Out of 9 crystals of space group P6_3mc, which one has a band gap of 2.3 eV, within 0.1 eV? We calculate band gap one candidate at a time with GLLB-SC in GPAW. Before any of this, the crystal structures were relaxed using PBE.

What we do know up front is the mean atomic mass of every candidate:

```
candidate  mean atomic mass (u)
MgCdSe2                      74
Ga2InN3                      49
Zn3Te2Se                     88
ZnS                          49
CdPbSeS                     108
MgHgSe2                      96
Ga3As2P                      65
Mg2HgS3                      58
MgZnSe2                      62
```

Looking at earlier results for crystals of space group P6_3mc, we see that a higher mean atomic mass usually comes with a smaller band gap. That tells us where to look.

First up is Ga3As2P: 1.1 eV.

This is too low. A crystal with a lower mean atomic mass is next. This is ZnS, with a mean atomic mass of 49 u. It gives 3.5 eV.

A straight line through the last two results puts the target at a mean atomic mass of about 57 u. The closest remaining candidate is Mg2HgS3, at 58 u, and it gives 2.3 eV.

So the search stops here: this crystal is the one, found after three runs.